Search for the share of Ge replaced by C that gives Si3Ge5Sn2 (C2) the wanted lattice parameter c

The aim is to find the share of Ge replaced by C at which Si3Ge5Sn2 (C2) has a lattice parameter c of 8.76 Å (within 0.02 Å), using PET-OMat-S calculations carried out with UPET. At 0, 6.67, 10 and 20 %, and at no other setting, runs could be performed.

The search begins at 10 %, where the result is 8.97 Å.

With the result too high and no direction yet known, a second calculation at 0 % gives 9.19 Å.

From a straight line through the two most recent results, the target should be met at roughly 19.5 %. At 20 %, the nearest available setting, the result is 8.75 Å.

With this value inside the tolerance, the search is complete.